This search finds the isotropic strain that brings the pressure of BeO (wurtzite) to -21 GPa, with a tolerance of 2 GPa. All runs were done with r2SCAN in the unnamed plane-wave code. For this question, the choice is limited to -5.68, -2.21, -0.91, +2.78 and +3.99 %, since those are the only settings at which runs are possible.

Starting at -5.68 %, we obtain 55 GPa. At this point the result is too high. It is known that compressing the lattice raises the pressure. Following that, the next run uses -0.91 %, and the value there is 6 GPa. The last two runs suggest, by a straight line, a setting of about +1.7 %. At +2.78 %, the closest available, the result is -16 GPa. A straight line through the last two runs reaches the target at about +3.6 %. The nearest available setting is +3.99 %, which gives -21 GPa. That result is close enough to the target, and the search ends.